**Finding the share of Ge replaced by Si that gives BaGe2 (I4_1/amd) a target volume per atom**

The question here is at which share of Ge replaced by Si the volume per atom of BaGe2 (I4_1/amd) reaches 25.9 Å³, within 0.1 Å³. We answer it with PET-MAD-S 1.6 calculations in UPET 0.3.1. Runs can be done at 0, 25, 50, 75 and 100 %, but not at any setting in between or beyond.

A first calculation at 50 % yields 26.9 Å³. Since the result is too high and the direction is not yet known, we make a second run at 100 %. The result is 25.9 Å³. That is close enough to the target of 25.9 Å³, so the search ends after two runs.